Which of 15 crystals of space group C222 that contain oxygen has a band gap of 1.73 eV, within 0.20 eV? The band gap is calculated for one candidate at a time, with PBEsol in CP2K. Geometry relaxation was done separately, using r2SCAN.

The mean atomic mass is already known for every candidate:

| candidate | mean atomic mass (u) |
|---|---|
| HfVW2O8 | 60.43 |
| Si2SnO6 | 30.10 |
| Zr3HfO8 | 48.35 |
| Si2CO6 | 18.24 |
| Ti2NbVO8 | 30.63 |
| Ti2NbMoO8 | 34.38 |
| HfSi3O8 | 32.56 |
| ScNb2AlO8 | 32.15 |
| Ti2NbWO8 | 41.71 |
| HfTi3O8 | 37.51 |
| HfSn3O8 | 55.22 |
| TiSi2O6 | 22.23 |
| ZrHf2TiO8 | 52.01 |
| HfVIr2O8 | 61.82 |
| Si2GeO6 | 24.98 |

For crystals of space group C222 that contain oxygen, earlier results link mean atomic mass and band gap. A higher mean atomic mass mostly means a smaller band gap. The next candidate is chosen on that basis.

The first candidate is Ti2NbWO8. Its band gap comes out as 0.00 eV. The result is below the target. Si2SnO6 has a lower mean atomic mass (30.10 u) and is tried next. It gives 3.39 eV. Linear estimate from the last two results: mean atomic mass of about 35.79 u. Nearest remaining candidate: Ti2NbMoO8, 34.38 u. Result: 0.00 eV. By a straight line through the last two points, the target lies at a mean atomic mass of about 32.20 u. The next pick is ScNb2AlO8 (32.15 u), which gives 1.80 eV. This crystal fits. The search is complete after four runs.